Searching crystals that contain nitrogen for a target minimum direct gap

Which of 11 crystals that contain nitrogen has a minimum direct gap of 1.86 eV, within 0.10 eV? The minimum direct gap is determined for one candidate at a time with VASP using r2SCAN+rVV10. The geometries entering these calculations stem from an earlier relaxation with PBE.

For all candidates the mean atomic mass is available in advance, as the following table shows.

| candidate | structure | mean atomic mass (u) |
|---|---|---|
| YIn4N5 | I4/m | 61.8 |
| AlNO4 | I-4 | 17.5 |
| YGa2N3 | P-3m1 | 45.1 |
| YAl4N5 | I4/m | 26.7 |
| YAl2N3 | P-3m1 | 30.8 |
| Sc8AlBN10 | R-3m | 26.9 |
| Si2GeN4 | Pm | 26.4 |
| YIn2N3 | P-3m1 | 60.1 |
| ScAlGa4N6 | P3m1 | 36.2 |
| Y2Sc2InN5 | I4/mmm | 45.3 |
| MgZrN2 | R-3m | 35.9 |

Since earlier results for crystals that contain nitrogen show that those with a higher mean atomic mass mostly have a smaller minimum direct gap, the mean atomic mass of each candidate offered a guide to where its minimum direct gap would lie.

YIn4N5 is taken as the first candidate and yields 1.04 eV. As the result falls short of the target, the search turns to a crystal with a lower mean atomic mass, namely Y2Sc2InN5 (45.3 u), and obtains 0.71 eV. Against expectation, Y2Sc2InN5 takes the search further from the target, showing that the mean atomic mass does not account for everything. As the result falls short of the target, the search turns to a crystal with a lower mean atomic mass, namely MgZrN2 (35.9 u), and obtains 2.48 eV. Drawing a straight line through the two most recent results places the target at a mean atomic mass of roughly 39.2 u, which leads to ScAlGa4N6 (36.2 u) and a result of 2.58 eV. The value for ScAlGa4N6 departs from the target rather than approaching it, a reminder that the mean atomic mass is not the only factor involved. As the result exceeds the target, the search turns to a crystal with a higher mean atomic mass, namely YGa2N3 (45.1 u), and obtains 1.84 eV. This value matches the target of 1.86 eV within the tolerance, so this crystal is the one sought.